At which pressure does the lattice parameter c of Al7Co2Cu3Ru2 (P4mm) reach 20.453 Å, within 0.030 Å? Calculations with PBE in VASP answer this question. Only the following settings are available for the runs: 0, 3, 6, 9 and 12 GPa.

A first run at 0 GPa results in 20.606 Å. It is known that pressure usually shortens the lattice parameters. As the current value is too high, the next setting is 6 GPa, and it gives 20.323 Å. The last two runs, joined by a straight line, point to about 3.2 GPa. Taking the nearest setting, 3 GPa, gives 20.454 Å. With this, the search is complete after three runs.